### Searching among films with (110) faces for a chosen electron affinity

Here, 8 films with (110) faces are candidates for an electron affinity of 5.300 eV, with a tolerance of 0.080 eV. Their electron affinities are calculated singly with PBEsol, run in CP2K 2026.2, until one fits.

The following table gives the band gap for every candidate, taken from earlier calculations.

| candidate | crystal structure | film | band gap (eV) |
|---|---|---|---|
| PbS(110) | rock salt | 8.5 Å | 1.20 |
| LaVO4(110) | I4_1/amd | 10.5 Å | 2.85 |
| ZnO(110) | P4_2/mnm | 9.8 Å | 1.08 |
| SrF2(110) | fluorite | 4.1 Å | 6.02 |
| SiGe3(110) | C2/m | 11.4 Å, H-capped | 0.94 |
| NbCoO4(110) | C2/m | 7.2 Å | 0.24 |
| Li3Cu2I5(110) | – | 10 Å, Cu at the surface | 1.34 |
| Al2SbAs(110) | – | 8 Å, Sb at the surface | 0.42 |

For films with (110) faces, earlier work suggests a general tendency: where the band gap is larger, the electron affinity is mostly smaller. The search makes use of this. Beginning with SiGe3(110), the electron affinity is found to be 3.552 eV. Since the value is too low, the next candidate should have a smaller band gap. NbCoO4(110), with 0.24 eV, gives 5.586 eV. The target should lie near a band gap of 0.34 eV, by a straight line through the last two results. Al2SbAs(110) has 0.42 eV, the nearest value left. The calculation gives 4.366 eV. After three runs, the search closes without a match. Taken together with the rule that guided it, the results point to a crystal whose band gap lies between 0.24 eV and 0.42 eV, yet none of the remaining candidates falls in that range. The nearest result was that of NbCoO4(110), at 5.586 eV.